The maximum zone-centre phonon frequency without LO shift of crystals of space group Fd-3m: a screening study

The task is to find, among 13 crystals of space group Fd-3m, a crystal with a maximum zone-centre phonon frequency without LO shift of 826 cm⁻¹, within 20 cm⁻¹. Candidates are calculated one at a time with MACE-MPA-0 in MACE.

For each candidate, the bulk modulus from previous calculations is given in the table below.

```
candidate  bulk modulus (GPa)
Sn3N4                   162.8
Sc2Ti2O7                191.9
AuO2                     98.9
Ta2Zn2O7                139.5
RbOs2S6                  62.2
CsSe2O6                  99.7
Ga2Ge2O7                178.2
In3O4                   110.2
In3Te4                   39.4
SnS2                     41.6
Lu2Si2O7                224.0
Ta2Hg2O7                151.0
Lu2Hf2O7                193.4
```

As a guide, earlier data on crystals of space group Fd-3m show that the maximum zone-centre phonon frequency without LO shift is mostly higher for those whose bulk modulus is higher.

For AuO2, the first candidate, the maximum zone-centre phonon frequency without LO shift comes out as 489 cm⁻¹. The result is too low. The next candidate, Ga2Ge2O7, has a higher bulk modulus (178.2 GPa) and gives 814 cm⁻¹. This matches the target within the tolerance, so this crystal is the one sought.